We ask at which pressure the elastic constant C11 of Li2S (antifluorite) reaches 77.47 GPa, within 5.00 GPa, and answer with PET-OMAD-S calculations in UPET 0.3.1. Runs are available at 0, 5, 10, 15 and 20 GPa and at no other setting.

A first calculation at 10 GPa gives 141.93 GPa.

Since the value exceeds the target and one run gives no direction, we add a run at 0 GPa. It returns 78.80 GPa. That meets the target of 77.47 GPa within the tolerance, and the search stops after two runs.